We want a crystal with an effective hole mass of 0.424 mₑ, to within 0.009 mₑ, from a list of 8 sheets that contain hafnium. The calculations, with optB88-vdW in CP2K, go one candidate at a time. The table below gives the minimum direct gap for each candidate, taken from earlier calculations.

| candidate | form | minimum direct gap (eV) |
|---|---|---|
| HfPtSe2S2 | single layer | 1.0 |
| ZrHfS4 | 2 layers | 1.1 |
| Hf3Se5S | single layer | 1.6 |
| Hf2SnS6 | single layer | 1.6 |
| HfNCl | 2 layers | 2.3 |
| HfO2 | single layer | 5.3 |
| HfSeS | 3 layers | 0.8 |
| HfSe2 | single layer | 1.5 |

Previous results for sheets that contain hafnium point to a pattern. Those with a larger minimum direct gap tend to have a larger effective hole mass, and this pattern steers the search.

First in line is ZrHfS4, with a result of 0.264 mₑ. The last result lies below the target, which calls for a larger minimum direct gap. The candidate Hf2SnS6, at 1.6 eV, yields 0.429 mₑ. The value now falls within the accepted range around the target, so this is the crystal the search was after.